At what shear strain between [001] and [110] does the mean nearest-neighbour distance of InAlSb2 (P-4m2) reach 2.7087 Å, within 0.0010 Å? Calculations with PET-MAD-S 1.6 in UPET 0.3.1 were used to find out. Bear in mind that we can only look at 0, +1.5, +3 and +4.5 %, since those are the settings for which runs can be done here.

Starting from 0 %, the first result is 2.7208 Å.

The first run sat at one end of the available settings and its value came out too high. That leaves only the settings on one side, so the next run uses +1.5 %, which gives 2.7164 Å.

From the last two runs, a linear estimate places the target at about +4.1 %. At +4.5 %, the closest available setting, the result is 2.7068 Å.

Since the runs at +1.5 % and +4.5 % bracket the target, we tried +3 %, which lies between them, and obtained 2.7116 Å.

Neither +3 % nor +4.5 % gives a result within the tolerance, although these two neighbours enclose the target of 2.7087 Å. A straight line between their results reaches the target near +3.9 %. The best available setting is +4.5 %, which gives 2.7068 Å.